What share of Li replaced by Na brings the volume per atom of LiNbO3 (R3c) to 11.4 Å³, within 0.1 Å³? This was settled by calculations with PBEsol, using Quantum ESPRESSO 7.5. Only 0, 25, 50, 75 and 100 % are available as settings for these runs.

The search was started at 0 %, where 10.5 Å³ was obtained. Since the first run already used an extreme setting and its value came out too low, the search could only continue in one direction. The next run was made at 50 %, which gave 11.4 Å³. With this result the target of 11.4 Å³ is reached within the tolerance, and the search was ended after two runs.